**Setting the strain along [0001] under uniaxial stress so that Co2NiRhP2 (P-62m) has the required mean nearest-neighbour distance**

Find the strain along [0001] under uniaxial stress that brings the mean nearest-neighbour distance of Co2NiRhP2 (P-62m) to 2.252 Å within 0.001 Å. Calculations use MACE-MPA-0 in MACE. The runs are restricted to -1, 0, +1 and +2 %, and no other settings are available.

Run 1 at +1 %: 2.256 Å.
The result is too high. To find the direction a second run is needed: at +2 % it gives 2.252 Å.
That is close enough to the target, so we stop here.